Hunting for a particular substitution energy among lead-doped crystals

We look for a crystal with a substitution energy of 2.1 eV, within 0.2 eV, among 8 lead-doped crystals, calculating one candidate after another with PET-OMat-S in UPET. The distance to the site's neighbours of every candidate is known from earlier calculations and is listed here.

| candidate | crystal structure | defect | mean distance to neighbours (Å) |
|---|---|---|---|
| AlPt3 | I4/mcm | Pb-doped, cell of 32 atoms | 2.8828 |
| MgCu4Sn | F-43m | Pb-doped, cell of 24 atoms | 2.9971 |
| GaInSb2 | P3m1 | Pb-doped, cell of 36 atoms | 2.9441 |
| In5As2P3 | Imm2 | Pb-doped, cell of 30 atoms | 2.7261 |
| ZrNbC2 | P4/mmm | Pb-doped, cell of 32 atoms | 2.3754 |
| Y2ScGaN4 | R3m | Pb-doped, cell of 32 atoms | 2.3572 |
| Cr2WP3 | P-6m2 | Pb-doped, cell of 24 atoms | 2.6308 |
| GaCuSe2 | I-42d | Pb-doped, cell of 32 atoms | 2.8876 |

Earlier results for lead-doped crystals show that those with a larger distance to the site's neighbours mostly have a lower substitution energy, which helps to guide the choice.

First up is Pb-doped GaInSb2: its substitution energy comes out at 0.7 eV. The last result is too low. Going to a smaller distance to the site's neighbours means Pb-doped AlPt3, with 2.8828 Å, and its result is 2.7 eV. Joining the last two results with a straight line gives a distance to the site's neighbours of about 2.9012 Å for the target, and among the remaining crystals Pb-doped GaCuSe2 (2.8876 Å) lies nearest. Its result is 1.3 eV. That brings the search to a close, empty-handed. Both the rule used to pick candidates and the results in hand indicate that the crystal sought would have a distance to the site's neighbours in the range from 2.8828 Å to 2.8876 Å. There is, though, no candidate yet to be tried within that range. Across all three runs, the nearest figure was 2.7 eV, for Pb-doped AlPt3.